This section finds the biaxial strain in the (0001) plane at which ZrHf2Se6 (P-3m1) has a density of 7.12 g/cm³, within 0.02 g/cm³. The runs use PBE+D3(BJ) in GPAW. Values can be obtained at -3, -2, -1 and 0 %, but not in between.

The first setting is 0 %. It gives 7.01 g/cm³.

So far the value is too low. It is known that stretching a crystal usually lowers its density. The search therefore moves to -1 %, which gives 7.12 g/cm³. This lies close enough to the target of 7.12 g/cm³. The search stops after two runs.